**Search of crystals that contain gold for a target maximum zone-centre phonon frequency without LO shift**

Among 10 crystals that contain gold, one with a maximum zone-centre phonon frequency without LO shift of 173.78 cm⁻¹, within 9.00 cm⁻¹, is sought. Calculations use PET-OMat-S in UPET, one candidate per run.

The mean atomic mass of each candidate is already known and is listed below.

```
candidate           mean atomic mass (u)
Ag3Au3Sb2 (P-6m2)                  144.8
InAuTe2 (R3m)                      141.7
YMgAuPb (F-43m)                    129.3
AgAu2Bi (P-6m2)                    177.7
InAuPd2 (P4_2/mmc)                 131.2
Al6CoAu (P-6m2)                     52.2
Al5In3Au4 (P-42m)                  105.6
Co3Au3Sn2 (P-6m2)                  125.6
LuAu2B2C (I4/mmm)                  100.4
CuAuCl2 (P3m1)                      82.9
```

Among crystals that contain gold, mean atomic mass and maximum zone-centre phonon frequency without LO shift mostly move in opposite directions in earlier results: a higher mean atomic mass goes with a lower maximum zone-centre phonon frequency without LO shift. The search uses this.

1. LuAu2B2C is calculated first. Its maximum zone-centre phonon frequency without LO shift is 1459.97 cm⁻¹.
2. The last value is too high. Moving to a higher mean atomic mass, the next candidate is AgAu2Bi, with 177.7 u. It gives 152.65 cm⁻¹.
3. To raise the value, a crystal with a lower mean atomic mass is taken: Ag3Au3Sb2, at 144.8 u. Its result is 133.02 cm⁻¹.
4. Against the rule of thumb, Ag3Au3Sb2 moved the result away from the target. The mean atomic mass does not determine the outcome alone. The search goes on. Since the value falls short of the target, InAuTe2 is chosen next for its lower mean atomic mass of 141.7 u. Result: 165.45 cm⁻¹.

This crystal meets the target of 173.78 cm⁻¹ within tolerance. The search ends after four runs.